Finding the shear strain between [0001] and [1-100] at which GeSnTeSe (R3m) reaches a target effective electron mass

At which shear strain between [0001] and [1-100] does the effective electron mass of GeSnTeSe (R3m) reach 0.165 mₑ, within 0.007 mₑ? We answer this with PBE calculations in the unnamed plane-wave code. The available settings are 0, +1.12, +2.25 and +3.38 %. Runs at any other setting are not possible.

The first setting is +2.25 %. It gives 0.194 mₑ.

We are above the target. To find the direction, we also run at 0 %. This gives 0.312 mₑ.

This moved away from the target. The next run is at +3.38 %, on the other side. The result is 0.166 mₑ.

It is within the tolerance. So three runs were enough to reach the target.